Which biaxial strain in the (110) plane gives InAgI2 (I4/mcm) a volume per atom of 33.511 Å³, within 0.060 Å³? Runs with r2SCAN in GPAW 26.7.0 are carried out until this is settled. Only the settings -1, 0, +1 and +2 % can be used in the calculations.

The run at 0 % serves as a starting point and gives 33.891 Å³.

Because the current value is too high and stretching a crystal usually gives it more volume, the setting is moved accordingly. The run at -1 % gives 33.510 Å³. This result lies within the tolerance of the target, and the search ends here.